## Finding a crystal with a target volume per atom among crystals of space group P-4m2

To find which of 10 crystals of space group P-4m2 has a volume per atom of 18.727 Å³, within 0.600 Å³, we run revPBE calculations in GPAW 26.7.0 on one candidate at a time.

For guidance we use the mean atomic mass, which is known for all candidates:

\begin{tabular}{lr}
\hline
candidate & mean atomic mass (u) \\
\hline
InBAs2 & 69 \\
Al2AsP & 40 \\
AlBAs2 & 47 \\
ZrSnO4 & 46 \\
SiGe2Sn & 73 \\
ZrGeO4 & 38 \\
In2AsP & 84 \\
ZnCdSe2 & 84 \\
GaBAs2 & 58 \\
GaAlP2 & 40 \\
\hline
\end{tabular}

Among crystals of space group P-4m2, a higher mean atomic mass mostly goes with a larger volume per atom, according to earlier results. This helps us choose.

The calculation for InBAs2, the first candidate, gives 21.188 Å³.

That is too high, so the next crystal should have a lower mean atomic mass: GaBAs2, with 58 u. It gives 18.932 Å³.

That matches 18.727 Å³ closely enough, and we have found our crystal.